# Finding the biaxial strain in the (0001) plane that gives SnSeS (P3m1) the wanted density

This entry tracks the search for the biaxial strain in the (0001) plane that brings the density of SnSeS (P3m1) to 5.146 g/cm³, within 0.006 g/cm³, using SevenNet-l3i5+D3(BJ) calculations in SevenNet. We only have calculations at 0, +1, +2 and +3 %, so those are the settings to choose from.

The search begins at 0 %, with a result of 5.198 g/cm³. So far the result is too high. We know that stretching a crystal usually lowers its density, so the search moves to +1 %. That run gives 5.149 g/cm³. That is within the tolerance, so the search stops here.